Suppose we need the density of NiP2 (C2/c) to be 4.74 g/cm³, to within 0.01 g/cm³. At which biaxial strain in the (100) plane does that happen? Calculations with LDA in CP2K can tell us. For this question, the allowed settings are -1.6, -0.8, 0, +0.8 and +1.6 %. A run at any other setting is not possible.

The first calculation, at 0 %, gives 4.82 g/cm³. So far the value is too high. Since stretching a crystal usually lowers its density, the next setting should lie on the side this points to, so we try +1.6 %. It gives 4.74 g/cm³. This result is close enough to the target of 4.74 g/cm³, and the search stops here after two runs.